**Finding the right biaxial strain in the (001) plane for a chosen volume per atom in TiPtSn (half-Heusler)**

At which biaxial strain in the (001) plane does the volume per atom of TiPtSn (half-Heusler) reach 19.95 Å³, within 0.02 Å³? Calculations with CHGNet 0.3.0 in the chgnet package can answer this. Runs were possible at a fixed set of settings only. These were -3, -1.5, 0, +1.5 and +3 %.

We start at 0 %. The result is 20.02 Å³.
It is known that stretching a crystal usually gives it more volume. With the value too high, the search turns to −1.5 %. The result there is 19.94 Å³.
That meets the target of 19.95 Å³, so the search is over.